At which share of Ba replaced by Sc does the lattice parameter a of BaSi2 (CdI2 type) reach 4.052 Å, within 0.006 Å? This is answered here by calculations with PBEsol in SIESTA. The data set covers the settings 0, 11.11, 16.67 and 25 % and no others.

The search starts at 11.11 %, and the value there is 4.037 Å. The value falls short of the target, but from one run the direction cannot be known. A second run at 25 % gives 4.008 Å. A straight line through the last two runs reaches the target at about 3.9 %. The nearest available setting is 0 %, which gives 4.065 Å. For this case no setting is good enough. The target of 4.052 Å lies between the results for 0 % and 11.11 %, neighbours in the list of settings, and both miss it by more than the tolerance. 0 % comes closest, at 4.065 Å, and a straight line through the two results meets the target at about 5.2 %.